Tuning the density of states near the Fermi level of AuPt3 (Cmmm) by share of Pt replaced by Ag

This memo records a search for the share of Pt replaced by Ag at which AuPt3 (Cmmm) reaches a density of states near the Fermi level of 0.948 states/eV per atom, give or take 0.030 states/eV per atom. All runs use PBEsol in GPAW. I can run the calculation at 0, 4.17, 8.33 and 16.67 % and at no other setting.

My first setting was 4.17 %, which gives 1.041 states/eV per atom. The value is above the target. With only one point I cannot tell which way to move, so I ran a second calculation at 0 %, which gives 1.084 states/eV per atom. From the last two runs, a linear estimate points to about 13.2 %, so I chose 16.67 % as the nearest available setting. It gives 0.844 states/eV per atom. A linear estimate from the last two points puts the target near 9.4 %. I ran the closest setting, 8.33 %, and got 1.011 states/eV per atom. I found no setting that works. 8.33 % and 16.67 % are adjacent settings whose results bracket 0.948 states/eV per atom, yet both miss it by more than the tolerance. The nearer one is 8.33 %, at 1.011 states/eV per atom. Linear interpolation puts the target at roughly 11.5 %.

All runs from the steps above appear below in chronological order.

```
share replaced (%)	DOS within 0.4 eV of the Fermi level (states/eV per atom)
4.17	1.041
0	1.084
16.67	0.844
8.33	1.011
```